Our target is a minimum direct gap of 4.52 eV for ScAlGa2O6 (R3), within 0.02 eV, and the setting to vary is the biaxial strain in the (0001) plane. Each run is a PBE calculation in GPAW. The structures used here come from an earlier relaxation with PBEsol, a different method from the one used for the values. Only certain settings are open to the calculations here, namely -2.25, -1.5, -0.75 and 0 %.

The opening run is made at 0 % and returns 4.25 eV. The search began at an extreme setting, and the result came out too low. That leaves settings on one side only. Trying -1.5 % next gives 4.53 eV. That lies within the tolerance, and no further runs are needed.